The aim is to find the biaxial strain in the (001) plane at which TiFe (CsCl type) has a Fermi velocity of 4.32 ×10⁵ m/s, to within 0.04 ×10⁵ m/s. I use LDA in Elk 10.4.9. The crystal structures were relaxed beforehand with PBEsol. Runs are available at 0, +1.2, +2.4 and +3.6 % and at no other settings.

My first run is at 0 %. It gives 4.49 ×10⁵ m/s. My first run used the setting at one end of the range, and its result came out too high. That leaves only settings on one side, so I ran +2.4 % next, which gives 4.06 ×10⁵ m/s. Fitting a straight line to the last two runs, I expect the target near +0.9 %. The run at +1.2 %, the nearest option, gives 4.31 ×10⁵ m/s. This result lies within the tolerance of the target, and I stop after three runs.